## Reaching a chosen density in AlP (zinc blende) by adjusting share of Al replaced by Ga

We want to find the share of Al replaced by Ga at which AlP (zinc blende) attains a density of 3.2 g/cm³, to within 0.1 g/cm³. This is done with a series of calculations using PET-MAD-S 1.6 in UPET. A run is possible at each of 0, 25, 50, 75 and 100 %, and these are the only settings we can use.

A first calculation at 75 % returns 3.7 g/cm³. The result is too high, but a single run leaves the direction open. A second calculation at 25 % gives 2.8 g/cm³.

If the last two results are joined by a straight line, the target falls at about 47 %. The closest setting on offer is 50 %, which gives 3.2 g/cm³. That is within the tolerance around the target of 3.2 g/cm³, which brings the search to an end.